Target: a band gap of 0.86 eV for BeGeS3 (R3m), within 0.01 eV, reached by adjusting the biaxial strain in the (0001) plane. Each run is an r2SCAN+rVV10 calculation in VASP. Relaxation of the structures was done earlier, with PBE+D3(BJ), a different method. Runs can be performed at the following settings only: -2.4, -1.6, -0.8 and 0 %.

A first run at 0 % gives 0.94 eV. An extreme setting was used first and produced a result above the target. Only one side of the range is left to search. -0.8 % gave 0.90 eV.

A straight line through the two latest results meets the target at about -1.60 %. The setting -1.6 % is taken as nearest and gives 0.86 eV. This is within the tolerance of the target, and the search ends.